## Which thickness of a film with (100) faces brings VO2 (P4_2/mnm) to the set surface energy

This search looks for the thickness of a film with (100) faces that brings the surface energy of VO2 (P4_2/mnm) to 0.553 J/m², within 0.007 J/m², using PBE in GPAW. Possible settings: 4.6, 6.9, 9.2 and 11.5 Å only.

Run one is at 9.2 Å and gives 0.472 J/m². Too low. With one point the direction is unknown, so the next run is at 6.9 Å, giving 0.551 J/m². Target reached within the tolerance after two runs, so no further runs are needed.